Runs with r2SCAN in the unnamed plane-wave code are used to find the pressure at which the volume per atom of Ba2N (R-3m) equals 34.6 Å³ within 0.2 Å³. Calculations are available only at the following settings: 0, 0.5, 1 and 2 GPa.

We start at 1 GPa and obtain 34.0 Å³. So far the result is too low. It is known that pressure lowers the volume per atom. The search therefore continues with 0 GPa and obtains 35.6 Å³. The last two runs, joined by a straight line, point to about 0.62 GPa. The run at 0.5 GPa, the nearest setting, gives 34.7 Å³. With this value inside the tolerance, no further runs are needed.